Finding the thickness of a film with (110) faces that gives MgSe (zinc blende) the wanted band gap

Using PBEsol in VASP 6.6.1, we looked for the thickness of a film with (110) faces at which the band gap of MgSe (zinc blende) comes to 2.64 eV, allowing a deviation of 0.02 eV. The available runs are restricted to 4.2, 8.4, 12.6 and 16.8 Å, and intermediate settings were not computed.

At 8.4 Å, the starting point, the result is 2.78 eV.
The value is above the target, but a single run gives no direction, so we tried 12.6 Å next and obtained 2.70 eV.
The change was in the right direction but too small, and the next run, at 16.8 Å, goes further. It gives 2.65 eV.
That is close enough to the target, 2.64 eV, and the search stops here after three runs.